Screening crystals of space group Cmcm for a specified band gap

Among 13 crystals of space group Cmcm, a crystal is sought with a band gap of 2.227 eV, within a tolerance of 0.200 eV. The band gap of each candidate is calculated in turn with HSE06@PBE, using GPAW 26.7.0. The crystal structures had been relaxed beforehand with r2SCAN. Known values of the mean atomic mass for all candidates are collected in the table below.

```
candidate  mean atomic mass (u)
TlGeI3                   131.54
CsRbPt3S4                103.54
BaZnSO                    62.69
NaBBr4                    58.90
HfAl2O5                   39.06
MgSO4                     20.06
La3TaO7                   64.52
BaSO4                     38.90
SrHfO3                    62.82
NaBCl4                    29.27
LaY2TaO7                  55.42
NaBF4                     18.30
CsKCl2                    60.73
```

Previous results for crystals of space group Cmcm indicate that the band gap is mostly smaller where the mean atomic mass is higher. This relation informs the selection.

1. The first candidate is NaBF4, for which the band gap comes out as 10.580 eV.
2. Being too high, this value points to a crystal with a higher mean atomic mass. TlGeI3, with 131.54 u, is calculated next and gives 2.273 eV.

With this value, the crystal meets the target of 2.227 eV and the search is complete after two runs.